**Finding the strain along [0001] under uniaxial stress at which Ga4TeSe3 (P3m1) reaches a target minimum direct gap**

Goal: find the strain along [0001] under uniaxial stress that gives Ga4TeSe3 (P3m1) a minimum direct gap of 1.26 eV, to within 0.01 eV. Method: G0W0@PBE in VASP. Geometry: relaxed with PBE+D3(BJ) before the calculations shown here. Runs are possible only at -0.5, 0, +0.5 and +1 %.

The first run is at 0 %. It gives 1.15 eV. Too low. With one point the direction is unclear. A second run at −0.5 % gives 1.10 eV.

From the last two runs, a linear estimate gives about +1.10 %. The closest setting we can use is +1 %. This gives 1.26 eV. That is close enough to 1.26 eV. We stop here.

The table sums up the runs. The rows follow the order of calculation.

```
strain (%)  minimum direct gap (eV)
0                              1.15
−0.5                           1.10
1                              1.26
```